Crystals of space group Fmmm that contain tungsten: identification of a crystal with a specified density

Task: among 8 crystals of space group Fmmm that contain tungsten, find one with a density of 14.7 g/cm³ ± 0.3 g/cm³. Candidates are calculated one by one with CHGNet 0.3.0 in the chgnet package.

Already available for all candidates is the mean atomic mass:

```
candidate  mean atomic mass (u)
W3Mo4                     133.6
W3Mo2Si10                  68.3
NbW2                      153.5
HfCoW                     140.4
NbW2Si6                    69.9
WMo2                      125.2
TaW2                      182.9
TiW2                      138.5
```

For crystals of space group Fmmm that contain tungsten, a higher mean atomic mass has mostly been found together with a higher density in earlier results. The next candidate was selected on this basis.

First run, TaW2: density 18.1 g/cm³.

The value exceeds the target. A lower mean atomic mass is chosen, that of HfCoW (140.4 u), giving 14.9 g/cm³.

Result accepted: HfCoW, with 14.9 g/cm³ against a target of 14.7 g/cm³, after two runs in all.